# AgIO4 (I-42m): finding the biaxial strain in the (001) plane that gives the wanted density

Our target is a density of 5.071 g/cm³ for AgIO4 (I-42m), within 0.004 g/cm³. We vary the biaxial strain in the (001) plane and calculate each setting with PBE+D3(BJ) in Quantum ESPRESSO. We restrict the search to -1, -0.5, 0, +0.5 and +1 %, since the setup allows runs at these settings only.

We start at -1 % and get 5.151 g/cm³. The last run leaves the value too high. It is known that stretching a crystal usually lowers its density. Accordingly, the next run takes -0.5 %, giving 5.131 g/cm³. The last two runs define a straight line that meets the target at roughly +1.00 %. We take +1 %, the nearest available setting, and obtain 5.071 g/cm³. This is within the tolerance, so the search ends.